## Adjustment of biaxial strain in the (100) plane to reach a specified band gap for WMo4S10 (Cm)

This search addresses the biaxial strain in the (100) plane at which WMo4S10 (Cm) attains a band gap of 1.12 eV (tolerance 0.01 eV), using tblite at the GFN1-xTB level. Only the settings 0, +1, +2 and +3 % were accessible to the calculations.

At 0 %, a value of 1.19 eV is obtained. The value from the first run at an extreme setting was found to be too high, which left settings on one side only. +1 % was taken next and gave 1.12 eV. The tolerance is therefore satisfied, and the search was completed after two runs.